The task is to find, among 13 crystals of space group F-43m, a crystal whose density is 3.38 g/cm³, allowing a deviation of 0.20 g/cm³. We calculate the candidates one after another with PBE in GPAW. For every candidate the mean atomic mass is already known, as listed in the following table.

| candidate | mean atomic mass (u) |
|---|---|
| CsNaGeF6 | 38.06 |
| BaSrZrSnO6 | 53.09 |
| NiCuAgBi | 109.77 |
| CaNbFePbO6 | 49.20 |
| BaNaTiBiO6 | 51.32 |
| Li2AuBi | 104.96 |
| ZrSi4GeN8 | 27.73 |
| AlCu2Ag | 65.49 |
| Ni4GeS8 | 43.38 |
| SiGe2Pb | 95.14 |
| V4AlS8 | 37.48 |
| MnGaNiSn | 75.52 |
| CsKMnH6 | 25.89 |

Among crystals of space group F-43m, a higher mean atomic mass has mostly gone together with a higher density in earlier results. This helps us decide which candidate to try next.

To begin with, we calculate Ni4GeS8 and find a density of 4.09 g/cm³. Because this is too high, the next run is for V4AlS8, a crystal with a lower mean atomic mass (37.48 u). It yields 3.52 g/cm³. Since the value lies within the tolerance, this is the crystal we set out to find. In total the search required two runs.